For GaMo2C (P6_3/mmc), the aim is to find the biaxial strain in the (11-20) plane at which the volume per atom comes to 13.125 Å³ within 0.020 Å³. Calculations with r2SCAN, carried out in VASP, settle the matter. The search is confined to the settings -3.6, -2.4, -1.2 and 0 %, since these are the only ones at which a run can be made.

At 0 %, the starting point, the result is 13.277 Å³. It is known that stretching a crystal usually gives it more volume. With the current value too high, this fixes the side on which the search must continue, and the run with −1.2 % returned 13.111 Å³.

The result falls within the tolerance of the target, and the search is complete after two runs. If one interpolates between the runs, the value of exactly 13.125 Å³ corresponds to about −1.10 %.